Effect of pressure on the transverse speed of sound of CoSi (P2_13), with a target value in view

At which pressure does the transverse speed of sound of CoSi (P2_13) reach 4.360 km/s, within 0.004 km/s? I answer this with PBEsol calculations in VASP 6.6.1. Available settings: 0, 1.5, 3 and 4.5 GPa. Calculations at other settings are not possible.

I start at 0 GPa and obtain 4.328 km/s. My first run used the setting at one end of the range, and its result came out too low. That leaves only settings on one side, so I ran 3 GPa next, which gives 4.389 km/s.

Fitting a straight line to the last two runs, I expect the target near 1.6 GPa. The run at 1.5 GPa, the nearest option, gives 4.358 km/s. That is within the tolerance, so the search ends here.